## Searching crystals that contain scandium for a target effective electron mass

Among 8 crystals that contain scandium, we seek one whose effective electron mass is 0.27 mₑ within 0.03 mₑ, calculating candidates one by one with PW91 in VASP 6.6.1. The crystal structures had been relaxed beforehand with PBEsol.

The table below lists the minimum direct gap of every candidate, taken from earlier calculations.

```
candidate  structure  minimum direct gap (eV)
ScAl4InN6         Cm                      3.0
ScAlIn4N6       P3m1                      0.8
ScAlAsN         P3m1                      1.7
Sc4GaInN6         Pm                      1.1
YSc4InN6          Pm                      0.5
ScZn2CuS4      I-42m                      2.0
ScAlN2           R3m                      3.2
ScAgGe2O6        R-3                      2.2
```

For crystals that contain scandium, earlier results link a larger minimum direct gap with a larger effective electron mass in most cases, which indicates where to look next. Calculation starts with ScAlN2, whose effective electron mass comes out at 1.92 mₑ. A value that is too high calls for a smaller minimum direct gap, so YSc4InN6, whose minimum direct gap is 0.5 eV, is calculated next, giving 0.26 mₑ. The search therefore ends here, with this crystal as the one sought.